# Tuning the band gap of LuNbO4 (P-4m2) by pressure

The question addressed here is what pressure gives LuNbO4 (P-4m2) a band gap of 1.73 eV, allowing a deviation of 0.01 eV. It is answered by calculations with r2SCAN in VASP. Calculations are available only at 0, 4, 8, 12 and 16 GPa.

A first calculation at 0 GPa gives a value of 1.76 eV. The value from the first run, taken at an end of the range, was too high. Since the search cannot go further in that direction, it proceeds to 8 GPa, where the value is 1.69 eV.

From a linear estimate based on the last two runs, about 3.4 GPa is expected to give the target. The calculation is therefore run at 4 GPa and returns 1.73 eV. The result is within the tolerance, so no further runs are needed. The search required three runs in total.